I looked for the biaxial strain in the (010) plane at which HC (Pbca) has a minimum direct gap of 5.335 eV, allowing 0.006 eV either way, using MN12-SX in VASP. For the structures themselves, I relied on an earlier relaxation with r2SCAN+D3(BJ). The calculations can only be carried out at 0, +0.75, +1.5 and +2.25 %, so the answer is limited to these settings.

The calculation at 0 %, the first of the series, gave 5.458 eV. With the extreme setting of the first run giving too high a result, every remaining candidate lay on a single side of it. Of these, +1.5 % was tried next, and the calculation returned 5.377 eV.

The last two runs, joined by a straight line, suggest about +2.28 %. At +2.25 %, the nearest setting available, the result was 5.333 eV. With this result the target is met within the tolerance, after three runs.